Target band gap among crystals of space group I-42m that contain oxygen

This section searches 8 crystals of space group I-42m that contain oxygen for a band gap of 3.9 eV ± 0.1 eV. Calculations use revPBE in GPAW 26.7.0, one candidate at a time. All structures had been relaxed beforehand using PBE. Known values of mean atomic mass for all candidates:

| candidate | mean atomic mass (u) |
|---|---|
| NaLaSn2O6 | 49.53 |
| LiLaSn2O6 | 47.93 |
| MgBe3O4 | 14.42 |
| ZrHf2SnO8 | 57.91 |
| Be3CdO4 | 25.43 |
| ZnBe3O4 | 19.55 |
| Be3HgO4 | 36.45 |
| KLaSn2O6 | 51.14 |

In earlier results for crystals of space group I-42m that contain oxygen, mean atomic mass and band gap mostly move in opposite directions: a higher mean atomic mass means a smaller band gap. This informs which candidate is tried.

1. Candidate 1: NaLaSn2O6, result 1.8 eV.
2. This is too low, so a crystal with a lower mean atomic mass is next: Be3CdO4, with 25.43 u. It gives 3.1 eV.
3. The value is too low. ZnBe3O4, whose mean atomic mass is lower at 19.55 u, is calculated next and gives 4.3 eV.

The search ended without a match. Based on the results so far and the rule that guided the search, the wanted crystal should have a mean atomic mass between 19.55 u and 25.43 u. None of the untried candidates lies in that range. The closest result was that of ZnBe3O4, at 4.3 eV.